The goal is a mean nearest-neighbour distance of 1.9325 Å for AlInO3 (R3c), within 0.0006 Å, by adjusting the biaxial strain in the (11-20) plane. The runs below were done with PET-MAD-S 1.6+D3(BJ) in UPET. The set of settings is fixed at 0, +1.5, +3 and +4.5 %, and runs outside that set are not possible.

The first run, at +4.5 %, gives 1.9351 Å. Here it helps to recall that stretching a crystal usually moves its atoms apart. The value is currently too high, so the next run uses +1.5 % and gives 1.9282 Å. The linear estimate from the last two runs is about +3.4 %. The nearest setting I can use is +3 %, and it gives 1.9325 Å. That falls within the tolerance around the target, which ends the search.